At which pressure does the lattice parameter a of Ni3Ge (Cu3Au type) reach 3.5177 Å, within 0.0040 Å? We answer this with a series of SevenNet-0 calculations in SevenNet 0.13.0. Because the runs could be performed only at 0, 4, 8 and 12 GPa, the search for the wanted value is restricted to these settings.

The first run, at 0 GPa, gives 3.5657 Å. The value so far was too high. Because pressure usually shortens the lattice parameters, the next run used 8 GPa, which gave 3.5150 Å.

The value is therefore acceptable, and the search concludes after two runs in total. An interpolation between the runs places an exact value of 3.5177 Å at roughly 7.57 GPa.